### Selecting from crystals of space group I-4m2 that contain sulfur by minimum direct gap

The task is to find, among 9 crystals of space group I-4m2 that contain sulfur, one whose minimum direct gap is 4.5 eV within 0.1 eV. Calculations use mBJ in VASP 6.6.1, one crystal at a time. All crystal structures had first been relaxed with PBEsol.

The mean atomic mass of each candidate is already known:

| candidate | mean atomic mass (u) |
|---|---|
| Cd3SeS2 | 80.1 |
| Zn4CdS5 | 53.4 |
| MgHg4S5 | 98.7 |
| Mg3SeS2 | 36.0 |
| Pb5TeS4 | 129.2 |
| Zn3SeS2 | 56.5 |
| MgZn2Se2S | 57.5 |
| Zn2CdSe2S | 72.2 |
| Zn2HgSe2S | 86.9 |

The choice is guided by earlier results for crystals of space group I-4m2 that contain sulfur: where the mean atomic mass is higher, the minimum direct gap is mostly smaller.

1. For Pb5TeS4, the first candidate, the result is 1.2 eV.
2. To bring the value up, Zn4CdS5 follows, whose mean atomic mass of 53.4 u is lower. Result: 3.4 eV.
3. Too low. Next comes Mg3SeS2, with a lower mean atomic mass of 36.0 u, giving 4.5 eV.

This is the crystal that was sought, and the search ends.